For Ga4Ru3 (C2/m), the goal is a density of 8.466 g/cm³ within 0.005 g/cm³, and PET-MAD-S 1.6 calculations in UPET are used to find the biaxial strain in the (100) plane that achieves it. Because the runs could be performed only at -1, -0.5, 0, +0.5 and +1 %, the search for the wanted value is restricted to these settings.

The search opens with a run at 0 %, which gives 8.489 g/cm³. The value so far was too high. Because stretching a crystal usually lowers its density, the next run used +1 %, which gave 8.439 g/cm³. Drawing a straight line through the last two results places the target near +0.46 %. The run at +0.5 %, the nearest possible setting, gives 8.468 g/cm³. This meets the target of 8.466 g/cm³ within the tolerance, and the search stops.

Each run described in this section appears in the table below, arranged in the order in which it was made.

| strain (%) | density (g/cm³) |
|---|---|
| 0 | 8.489 |
| 1 | 8.439 |
| 0.5 | 8.468 |